Here is the search for a longitudinal speed of sound of 3.029 km/s, within 0.090 km/s, among 10 crystals of 5 elements. Each candidate was calculated in turn with PBEsol in the unnamed plane-wave code. Here is the volume per atom for each candidate, taken from earlier calculations:

\begin{tabular}{lrr}
\hline
candidate & structure & volume per atom (Å³) \\
\hline
Li2In4Bi2SeS3 & C2 & 27.345 \\
ZnCuAgGeS4 & I-4 & 19.496 \\
Mg2GeSnAs3P & P1 & 25.338 \\
ZnAu2SiSe2S2 & C2 & 21.624 \\
Li4TaNb2BiO12 & R3 & 10.749 \\
Y4Cu4SeS3O4 & I4mm & 14.950 \\
ZnCu2SnSe2S2 & Fmm2 & 20.960 \\
ZnAg2SiSe2S2 & C2 & 21.692 \\
Ga4Cu2P2SeS3 & C2 & 19.403 \\
YCd2BiBr2O4 & Pm & 21.031 \\
\hline
\end{tabular}

Earlier results for crystals of 5 elements show that those with a larger volume per atom mostly have a lower longitudinal speed of sound, so I used that to guide the choice. First up was Mg2GeSnAs3P, with a result of 4.665 km/s. Too high, so I picked Li2In4Bi2SeS3, whose volume per atom of 27.345 Å³ is larger. Its result was 3.099 km/s. Since this is within the tolerance, this crystal is the answer, found after two runs.